The goal is a minimum direct gap of 0.8 eV, with a tolerance of 0.1 eV, among 10 crystals that contain germanium. We work through them one by one with rSCAN calculations in VASP. The structures weren't relaxed again. They had been relaxed with PBEsol before.

The mean atomic mass of every candidate is known in advance, so here it is.

```
candidate              mean atomic mass (u)
TiPtGe (half-Heusler)                   105
GeO2 (P4_12_12)                          35
SiGe (P-6m2)                             50
TiGe3O8 (P-43m)                          33
Si2GeSnO8 (Imm2)                         31
Ge4SnTe3Se2 (Cm)                         95
TiGe3O6 (P4/mmm)                         36
Ge2SnSe3 (P3m1)                          83
MgGeN2 (R3m)                             31
Si2GeO6 (C222)                           25
```

Earlier results for crystals that contain germanium show that those with a higher mean atomic mass mostly have a smaller minimum direct gap. That gives us a way to choose the next candidate. Let's begin with Si2GeSnO8. Its minimum direct gap is 3.3 eV. We're over the target, so the next candidate should have a higher mean atomic mass. Ge2SnSe3 has 83 u, and it comes out at 0.2 eV. We're under the target, so the next candidate should have a lower mean atomic mass. SiGe has 50 u, and it comes out at 0.8 eV. Since the result is within the tolerance of the target value, this is the crystal we wanted.